# Setting the minimum direct gap of MgGeN2 (Pna2_1) by thickness of a film with (010) faces

For MgGeN2 (Pna2_1), we look for the thickness of a film with (010) faces that brings the minimum direct gap to 2.104 eV, to within 0.008 eV, using PBEsol calculations in VASP. For this, the options are 6.6, 10, 13.3 and 16.6 Å, with nothing outside that list.

The first run, at 13.3 Å, gives 2.221 eV. That is above the target, and a single run does not show which way to move, so a second run is made at 10 Å. It gives 2.158 eV. The result moved toward the target without reaching it, so 6.6 Å comes next. It gives 2.105 eV. Close enough to 2.104 eV, so no further runs are needed.